Screening of crystals that contain zirconium for a specified transverse speed of sound

Among 11 crystals that contain zirconium, the crystal with a transverse speed of sound of 1.7 km/s, within 0.1 km/s, was searched for by calculating candidates individually with PET-OMat-S in UPET. The mean atomic mass, which is already known for every candidate, is listed below.

<table>
<tr><th>candidate</th><th>structure</th><th>mean atomic mass (u)</th></tr>
<tr><td>ZrWSn2Se8</td><td>C2/m</td><td>95.35</td></tr>
<tr><td>Zr5C2N3</td><td>C2/m</td><td>52.22</td></tr>
<tr><td>ZrCrN2</td><td>P-3m1</td><td>42.81</td></tr>
<tr><td>Zr2Nb3C2N3</td><td>R3m</td><td>52.72</td></tr>
<tr><td>ZrAl3</td><td>Cu3Au type</td><td>43.04</td></tr>
<tr><td>ZrPdTe4</td><td>P-3m1</td><td>118.01</td></tr>
<tr><td>ZrV2W3Si3</td><td>Amm2</td><td>92.10</td></tr>
<tr><td>SrZrN2</td><td>R-3m</td><td>51.71</td></tr>
<tr><td>ZrMnNi2</td><td>Amm2</td><td>65.89</td></tr>
<tr><td>ZrTaV2Si8</td><td>C222</td><td>49.89</td></tr>
<tr><td>ZrTiNbN3</td><td>I4mm</td><td>45.67</td></tr>
</table>

For crystals that contain zirconium, previous calculations indicate that those with a higher mean atomic mass mostly have a lower transverse speed of sound, and the next candidate was chosen on this basis. For the first candidate, ZrPdTe4, the calculation gave 1.4 km/s. To raise the value, a candidate with a lower mean atomic mass was selected. ZrWSn2Se8, with 95.35 u, gave 1.7 km/s. This crystal thus satisfies the target of 1.7 km/s and concludes the search.